This search looks for the pressure at which NaAlBrN (R3m) has a density of 2.706 g/cm³, within 0.020 g/cm³. Each run uses PBEsol in VASP. Runs are available only at 0, 1, 2 and 3 GPa.

The search starts at 0 GPa. The result is 2.548 g/cm³. The last result was too low. The next setting was chosen on the side indicated by a known effect. That effect is that pressure raises the density. With 2 GPa, the value is 2.813 g/cm³.

The last two runs, joined by a straight line, point to about 1.2 GPa. The next run is at 1 GPa, the nearest setting. It gives 2.708 g/cm³. The target of 2.706 g/cm³ is reached within the tolerance. The search ends here after three runs.